There are 8 crystals of space group I-4 to choose from. The aim is an effective electron mass of 0.238 mₑ, within 0.003 mₑ. Candidates are calculated one after the other with HSE06 in VASP 6.6.1. The crystal structures had been relaxed beforehand with r2SCAN. Each candidate's band gap is available from earlier calculations. These values appear in the table that follows.

```
candidate   band gap (eV)
MgCu2GeTe4            0.7
MgAg2GeSe4            1.6
CuAg2PS4              2.4
ZnCuAgGeS4            1.6
CuAu2PS4              1.4
TiZnCuAgS4            1.7
ZnCuAgSiS4            2.4
MgAg2SnSe4            1.3
```

We draw on earlier results for crystals of space group I-4. In these, a larger band gap usually comes with a larger effective electron mass. The search is guided accordingly.

We begin with MgAg2GeSe4. The result is 0.153 mₑ. This is too low. The next candidate should have a larger band gap. We take CuAg2PS4, with a band gap of 2.4 eV. It gives 0.238 mₑ. The search is complete after two runs. This is the crystal sought.